Sought: the biaxial strain in the (001) plane at which IrMoO5 (Amm2) has a volume per atom of 13.59 Å³, within 0.03 Å³. Calculations with PBE in CP2K 2026.2. Calculations can be run at -0.8, 0, +0.8 and +1.6 % and at no other settings.

First run at 0 % gives 13.23 Å³. The result is too low, and stretching a crystal usually gives it more volume. The search therefore continues with +0.8 %, giving 13.40 Å³. The last two runs, joined by a straight line, put the target near +1.69 %. At +1.6 %, the closest setting available: 13.58 Å³. The search is complete after three runs, as this result lies within tolerance.